The share of Ti replaced by Zr that gives HfTi3Si3Ge (Pm) a chosen formation energy

The target is a formation energy of -0.877 eV/atom for HfTi3Si3Ge (Pm), with a tolerance of 0.007 eV/atom. The setting varied is the share of Ti replaced by Zr. Each run uses PBE in the unnamed plane-wave code. Calculations could be carried out at 0, 33.3, 66.7 and 100 % and at no other settings.

We begin at 33.3 %. The result is -0.760 eV/atom. The value exceeds the target. A second run at 66.7 % is needed to find the direction. It yields -0.808 eV/atom. The direction was right, but the step was too small. A run at 100 % goes further and yields -0.874 eV/atom. This value meets the target of -0.877 eV/atom within the tolerance. The search is complete.